At what strain along [001] under uniaxial stress does the uniaxial stress of BaSrTi2O6 (Amm2) come to -0.38 GPa, within 0.07 GPa? The runs below, done with PBE in VASP, answer this. I should say that runs are possible at -1.5, -0.75, +0.75 and +1.5 % and at nothing in between.

At +1.5 %, the first calculation gave 0.47 GPa.

The value so far is too high. Since more stretching needs more tensile stress, the next setting belongs on the side that corrects this, so I tried -0.75 %, which gives -0.40 GPa. That meets the target within the tolerance, so there was no need to go further. In all, the search used two runs.